This search looks for the strain along [110] under uniaxial stress that gives Au (fcc) a density of 19.34 g/cm³. The tolerance is 0.01 g/cm³. Each run uses EAM in LAMMPS. The search is limited to -2.4, -1.2, 0, +1.2 and +2.4 %. Runs cannot be made at any other setting.

The first run is at 0 %. It gives 19.26 g/cm³.

The value so far is too low. It is known that stretching a crystal usually lowers its density. The next setting is therefore -1.2 %. It gives 19.30 g/cm³.

The last two runs suggest, on a straight line, a setting of about -2.4 %. The nearest available one is -2.4 %. At -2.4 %, the value is 19.34 g/cm³.

This is within the tolerance. The search ends.